The question considered here is the biaxial strain in the (0001) plane at which RuMo (WC type) attains a Fermi velocity of 5.1 ×10⁵ m/s, with a tolerance of 0.1 ×10⁵ m/s. Calculations with LDA, carried out in FLEUR, are used to answer it. Prior to these calculations, the structures had been relaxed with PBEsol. Calculations are available only at -3.6, -2.4, -1.2 and 0 %.

Initially, a run is made at -1.2 %. It returns 5.5 ×10⁵ m/s.
This is above the target. As a single run does not show which direction to take, a second run is made at 0 %. It gives 5.1 ×10⁵ m/s.
With this result inside the tolerance, the search is complete after two runs.